The question was which of 11 crystals of space group Pmm2 had a volume per atom of 20.576 Å³, within 0.400 Å³. The volume per atom was calculated for one candidate at a time with SevenNet-l3i5 in SevenNet 0.13.0.

For all candidates, the mean atomic mass had already been established. It is listed below.

```
candidate    mean atomic mass (u)
HfTi2Pb3O9                  69.32
ZrTi6TaSi8                  49.00
ZrTiGe2O6                   38.03
HfNb3Se5O3                  75.01
Hf3TiO8                     59.28
Mg3Cd3Cu2O8                 41.58
Sr2LaTaO6                   59.11
LaNbPb2O6                   74.22
Al2In2Sb3P                  84.98
ZrHf3O8                     62.89
SiC                         20.05
```

Previous results for crystals of space group Pmm2 indicated that the mean atomic mass and the volume per atom mostly rose together, with a higher mean atomic mass usually meaning a larger volume per atom. This informed the selection. The first candidate was Sr2LaTaO6, whose volume per atom came out as 17.858 Å³. This was too low, so a crystal with a higher mean atomic mass was tried next: HfTi2Pb3O9, with a mean atomic mass of 69.32 u. It gave 13.928 Å³. With HfTi2Pb3O9, the value moved further from the target, against expectation. This indicated that other factors besides the mean atomic mass played a part, and the search continued. Since the result was too low, the next candidate was chosen with a higher mean atomic mass. This was Al2In2Sb3P (84.98 u), which gave 30.409 Å³. A straight line through the last two results gave about 75.64 u for the mean atomic mass at the target. The candidate left closest to this was HfNb3Se5O3, at 75.01 u, and it gave 20.422 Å³. The search therefore ended with this crystal, which came within the tolerance of the target.